At what shear strain between [1-100] and [11-20] does the band gap of Zn2TeS (P3m1) reach 1.197 eV, to within 0.006 eV? We answer this with calculations using HSE06 in VASP. Before these calculations, the structures were relaxed with a different method, PBE. The choice is restricted to 0, +1.12, +2.25 and +3.38 %, since these are the only settings at which a run can be made.

Starting at 0 %, we find 1.316 eV. Starting at an end of the range gave a value that was too high. That leaves a single direction to search in, and the next choice is +2.25 %. It yields 1.237 eV. The last two points, joined by a straight line, reach the target at about +3.4 %. At +3.38 %, the nearest setting, the result is 1.196 eV. This meets the tolerance, and no further runs are needed.

The table below lists all runs described above, in the order in which they were carried out.

```
strain (%),band gap (eV)
0,1.316
2.25,1.237
3.38,1.196
```